**The mean nearest-neighbour distance of BaTiO3 (cubic perovskite) as a function of the biaxial strain in the (111) plane**

Calculations with UPET 0.3.1, using PET-OMat-S, are employed to determine the biaxial strain in the (111) plane at which the mean nearest-neighbour distance of BaTiO3 (cubic perovskite) equals 2.1933 Å to within 0.0020 Å. Calculations are, however, available only at -1.2, 0, +1.2 and +2.4 %, so the answer must be drawn from these settings alone.

The calculation at 0 % returns 2.1837 Å. It is known that stretching a crystal usually moves its atoms apart. As the result obtained so far is too low, the search moves accordingly to +2.4 %, where the value is 2.2041 Å.

A linear estimate from the last two points places the target near +1.1 %, so the next run is at +1.2 %, the closest setting available. It gives 2.1936 Å. This falls within the tolerance, and the search concludes after three runs.